Using the unnamed code with r2SCAN, candidates from 9 crystals that contain hydrogen are calculated one by one until the band gap matches 3.3 eV within 0.2 eV. The mean atomic mass of each candidate is already known and is listed below:

\begin{tabular}{lr}
\hline
candidate & mean atomic mass (u) \\
\hline
KH (rock salt) & 20.1 \\
CsH (rock salt) & 67.0 \\
Li2HCl (R-3m) & 12.6 \\
RbH (rock salt) & 43.2 \\
ScZn2Te3H (P-6m2) & 79.9 \\
KPrH2 (P-3m1) & 45.5 \\
NaH (rock salt) & 12.0 \\
Ag2HIO (Pnma) & 71.9 \\
Cs2PtH3F3 (Fmm2) & 57.9 \\
\hline
\end{tabular}

The choice is guided by earlier results for crystals that contain hydrogen, where a smaller band gap is mostly found together with a higher mean atomic mass. The search begins with NaH, whose band gap is 4.4 eV. With the value above the target, KH is chosen for its higher mean atomic mass of 20.1 u. It yields 3.9 eV. Too high. A higher mean atomic mass is needed, so RbH (43.2 u) is next, giving 3.3 eV. The search among the candidates therefore ends with this crystal, whose result lies within the tolerance.